## Finding a target mean nearest-neighbour distance in crystals of space group Pm

Goal: among 10 crystals of space group Pm, find one whose mean nearest-neighbour distance is 2.856 Å within 0.030 Å. Calculations use PBEsol in VASP 6.6.1, one crystal at a time. For all candidates, the mean atomic mass is known in advance:

| candidate | mean atomic mass (u) |
|---|---|
| CoPtRu6Si8 | 68 |
| CrOsSb3As | 114 |
| Ag3Au3Sn2 | 144 |
| Ga4PN3 | 44 |
| GaIn5Sb3As3 | 103 |
| Al4SbAs2P | 51 |
| Ni2Pd4Ge2Sn | 90 |
| Ni5Pd2PtSi8 | 58 |
| Al3InSb2As2 | 74 |
| VSbO5 | 36 |

Among crystals of space group Pm, mean atomic mass and mean nearest-neighbour distance mostly rise together: a higher mean atomic mass tends to mean a larger mean nearest-neighbour distance. This guides our choice. We start with CoPtRu6Si8, which gives 2.393 Å. The value is below the target. We move to a higher mean atomic mass and try CrOsSb3As (114 u), which gives 2.564 Å. Too low. Next is Ag3Au3Sn2, whose mean atomic mass is higher, at 144 u. The result is 2.867 Å. This is the crystal we wanted. We stop here.